The question is which biaxial strain in the (0001) plane brings the band gap of Cu3TeS3Cl (R3m) to 1.62 eV, within 0.02 eV. Calculations with HSE06 in VASP 6.6.1 answer it. All crystal structures come from an earlier relaxation with PBE. The set of possible settings is limited to -1.6, -0.8, 0, +0.8 and +1.6 %.

The first run, at 0 %, gives 1.73 eV.

That is too high. The direction is not yet clear, so a second run follows at +0.8 %. It gives 1.63 eV. This is within the tolerance. The search ends.